# Si2GeSnC2 (Imm2): which strain along [010] under uniaxial stress gave the volume per atom we were after

The question was at which strain along [010] under uniaxial stress the volume per atom of Si2GeSnC2 (Imm2) would reach 14.810 Å³, within 0.007 Å³, and we answered it with PBEsol calculations in the unnamed code. Only the settings -0.5, 0, +0.5 and +1 % are admissible for the calculations.

The first run, at 0 %, gave 14.719 Å³.

At this point the value was too low. We knew that stretching a crystal usually gives it more volume, so we moved to +1 %, which gave 14.808 Å³.

That landed within the tolerance, which ended the search.